Target: a lattice parameter a of 6.9285 Å ± 0.0008 Å for SiGe (Iba2). Parameter varied: share of Si replaced by As. Method: SevenNet-0, SevenNet 0.13.0. Calculations can be carried out at the following settings only: 0, 6.25, 12.5 and 25 %.

First setting: 12.5 %. Result: 6.9231 Å. This is too low. As the direction is not yet known, a second run is made at 0 %, giving 6.9280 Å. This meets the target of 6.9285 Å within the tolerance, and the search stops here.